The task is to find the thickness of a film with (11-20) faces at which LiCuBrCl (P3m1) has an electron affinity of 2.563 eV, give or take 0.020 eV. We use PBE in VASP 6.6.1 and try one setting after another. The structures used here were not relaxed with the same method but had been relaxed beforehand with PBEsol. Only 3.9, 5.8, 7.8 and 9.7 Å are available as settings for the runs, and any answer must be chosen from among them.

At 5.8 Å, the starting point of the search, the result is 2.761 eV. That lies above the target, and one run alone cannot tell us the direction. A second run at 3.9 Å gives 2.571 eV. We have found the setting we were looking for: 3.9 Å gives 2.571 eV, which meets the target of 2.563 eV after two runs.